The task was to find which of 11 crystals that contain magnesium had a formation energy of -1.5980 eV/atom, within 0.0700 eV/atom. The formation energy was calculated with SevenNet-l3i5 in SevenNet for one candidate at a time.

Before the search began, we collected the volume per atom of each candidate from earlier calculations, as shown in the table.

```
candidate	structure	volume per atom (Å³)
Mg3Zn4O7	R3m	12.348
MgZn3CdO5	Cm	13.169
MgGa3InCdO8	R3m	12.017
Mg2PCl	P3m1	21.526
Mg2Sn	P6_3/mmc	23.168
MgGa2O4	Imma	10.507
MgZnSi2P3N	P1	17.626
MgZnIn4O8	F-43m	13.284
Mg2ZnCdO4	P4/mmm	11.050
MgZnSi2N4	P2_1	10.712
MgNi3C	Pm-3m	11.080
```

The choice of the next candidate followed earlier results for crystals that contain magnesium, in which a larger volume per atom was mostly accompanied by a higher formation energy.

MgGa2O4 was taken first, and its formation energy came out at -2.1359 eV/atom.

Since the value was too low, the next candidate had a larger volume per atom. This was MgZn3CdO5, with a volume per atom of 13.169 Å³, and it gave -1.5730 eV/atom.

With this result close enough to -1.5980 eV/atom, the search among the crystals was complete.